Aim of these runs: find the biaxial strain in the (001) plane at which the mean nearest-neighbour distance of InB3N4 (P-43m) comes to 1.718 Å within 0.001 Å. Method: GFN1-xTB, program: tblite 0.8.0. I can only run the calculations at -0.75, 0, +0.75 and +1.5 %.

First run at 0 %: 1.720 Å.
The last result is too high, and stretching a crystal usually moves its atoms apart. I therefore chose -0.75 % as the next setting. Result: 1.714 Å.
Search finished with no setting inside the tolerance. -0.75 % and 0 % sit next to each other and their results enclose 1.718 Å. The better of the two is 0 %, giving 1.720 Å. A straight line through both results crosses 1.718 Å at about -0.25 %.